Target: a density of 12.49 g/cm³ ± 0.02 g/cm³ for Pt2SiGe (Pmc2_1). Setting varied: biaxial strain in the (001) plane. Method: PET-OMat-S in UPET 0.3.1. Runs are available only at -2, -1, 0, +1 and +2 %.

Run 1 at -2 %: 12.83 g/cm³. The result so far is too high. Since stretching a crystal usually lowers its density, the next run uses 0 %, which gives 12.67 g/cm³. A linear estimate from the last two runs puts the target near +2.2 %. The closest setting available is +2 %, and it yields 12.50 g/cm³. The search is complete after three runs, since this value is within the tolerance.